The search covers 10 crystals of three elements, looking for a minimum direct gap of 5.732 eV within 0.200 eV. I calculated the minimum direct gap for one candidate at a time, with HSE12s in VASP.

From earlier calculations, the mean nearest-neighbour distance of each candidate is already known:

| candidate | structure | mean nearest-neighbour distance (Å) |
|---|---|---|
| CsNO3 | R3m | 1.6229 |
| HfPbO3 | R3m | 2.0946 |
| CuInS2 | I-42d | 2.3855 |
| KNO3 | R3m | 1.5538 |
| TiIrAs | half-Heusler | 2.5349 |
| ZrPdSn | half-Heusler | 2.7410 |
| HfIrAs | half-Heusler | 2.6164 |
| ZrIrAs | half-Heusler | 2.6330 |
| CuBiS2 | I-42d | 2.4555 |
| HfPdSn | half-Heusler | 2.7237 |

For crystals of three elements, earlier results suggest a trend: the mean nearest-neighbour distance and the minimum direct gap tend to move in opposite directions, so those with a larger mean nearest-neighbour distance mostly have a smaller minimum direct gap. This guides which one to pick. The search begins with ZrPdSn. Its minimum direct gap is 1.349 eV. The value is too low. Going to a smaller mean nearest-neighbour distance leads to CsNO3 at 1.6229 Å, which gives 5.779 eV. That is close enough to 5.732 eV, so the search stops with this crystal.